The density of AlGaCu2O4 (P-3m1) should come to 5.25 g/cm³, within 0.01 g/cm³. The question is which biaxial strain in the (0001) plane achieves this. Runs with PBE in VASP are used to find out. Settings are fixed in advance. They are 0, +1, +2 and +3 %, and runs are possible at these only.

A first calculation at 0 % gives 5.51 g/cm³. So far the result is too high. Since stretching a crystal usually lowers its density, the search moves to +1 %. That run gives 5.42 g/cm³. The last two runs define a straight line. It meets the target near +2.9 %. The run is made at +3 %, the nearest setting, and gives 5.25 g/cm³. This is within the tolerance. The search ends.

This table repeats each run described above. The rows keep the original order.

| strain (%) | density (g/cm³) |
|---|---|
| 0 | 5.51 |
| 1 | 5.42 |
| 3 | 5.25 |